Share of In replaced by Al required for a target effective hole mass of GaIn3TeSe3 (Cm)

At which share of In replaced by Al does the effective hole mass of GaIn3TeSe3 (Cm) reach 0.29 mₑ, within 0.01 mₑ? Calculations with PBE+D3(BJ) in VASP answer this. Calculations are available only at 0, 33.3, 66.7 and 100 %.

Starting at 0 % gives 0.10 mₑ.

With the first run at an extreme setting giving too low a value, the search can continue on one side only. It continues with 66.7 %, which gives 0.29 mₑ. The target of 0.29 mₑ is met at 66.7 % with 0.29 mₑ, after two runs.